This search covers 9 films with (11-20) faces. We seek an electron affinity of 3.577 eV within 0.030 eV. Each candidate is calculated in turn with PBE in Quantum ESPRESSO. Structural relaxation was done separately, with PBEsol.

The table lists the band gap of each candidate, taken from earlier calculations.

```
candidate         crystal structure    film  band gap (eV)
AlAs(11-20)                wurtzite  10.0 Å          1.546
Pb2TeSe(11-20)                 R-3m   8.9 Å          0.946
MgZnSe2(11-20)                 P3m1   8.2 Å          2.453
TlBiTeSe(11-20)                 R3m   8.7 Å          0.877
CdTe(11-20)                wurtzite   9.2 Å          1.717
InBP2(11-20)                    R3m   7.3 Å          0.580
MgZnCd2S4(11-20)               P3m1  10.0 Å          2.147
CaPbTe2(11-20)                 R-3m   9.0 Å          1.425
GaBP2(11-20)                   P3m1   7.0 Å          0.936
```

Among films with (11-20) faces, those with a larger band gap mostly have a smaller electron affinity, according to earlier results. The search uses this trend.

For CdTe(11-20), the first candidate, the electron affinity is 3.637 eV. Too high, so a crystal with a larger band gap is tried: MgZnCd2S4(11-20), at 2.147 eV, which gives 3.853 eV. MgZnCd2S4(11-20) breaks the rule of thumb. Its result lies further from the target. Other factors besides band gap matter. The search continues. Since the value is too high, we try MgZnSe2(11-20). Its band gap of 2.453 eV is larger. The result is 3.568 eV. This crystal matches the target of 3.577 eV. No further candidates are needed.